Strain normal to the plane of ZrNiSi2 (Pmn2_1) as a function of biaxial strain in the (001) plane

The aim is to find the biaxial strain in the (001) plane at which the strain normal to the plane of ZrNiSi2 (Pmn2_1) reaches -0.6 %, within 0.1 %. This is determined from MACE-MPA-0 calculations in MACE 0.3.16. Results can be obtained for -1, -0.5, +0.5 and +1 %, and for no setting in between or beyond.

A first run at +1 % yields -1.1 %. The next run uses -0.5 % and gives 0.6 %. It was chosen because the value so far is too low and a crystal that is stretched in a plane usually gets thinner across it. A straight line through the last two runs reaches the target at about +0.56 %. The nearest available setting is +0.5 %, which gives -0.6 %. This meets the target within the tolerance. The search ends after three runs.